The task is to locate the pressure for which the band gap of K3AuO (Pm-3m) equals 0.51 eV, with a tolerance of 0.01 eV. All runs use PBE in ABINIT 10.8.3. Because the runs were restricted to 0, 1.5, 3 and 4.5 GPa, intermediate settings are not considered here.

Starting at 0 GPa, the calculation returns 0.57 eV. Because the opening run at the extreme end of the range already produced a value above the target, the search could move in one direction only. At 3 GPa the result was 0.44 eV. From a straight line through the latest two points, the target is expected at about 1.4 GPa. The next run therefore uses 1.5 GPa, the closest available setting, and yields 0.51 eV. In total three runs were needed, as this result falls within the tolerance.